# Finding the biaxial strain in the (10-10) plane that gives ZrB2 (P6/mmm) a chosen strain normal to the plane

The task: find the biaxial strain in the (10-10) plane at which ZrB2 (P6/mmm) has a strain normal to the plane of -0.222 %, within 0.040 %. We calculate with MACE-MPA-0 in MACE. Here the calculation accepts only a few settings, namely -1, -0.5, +0.5 and +1 %.

The first run, at +1 %, gives -0.415 %. The last value is too low, and a crystal that is stretched in a plane usually gets thinner across it. So we step to +0.5 %, where the calculation returns -0.208 %. The result matches -0.222 % within the tolerance, which ends the search. Exactly -0.222 % corresponds, by interpolation between the runs, to about +0.534 %.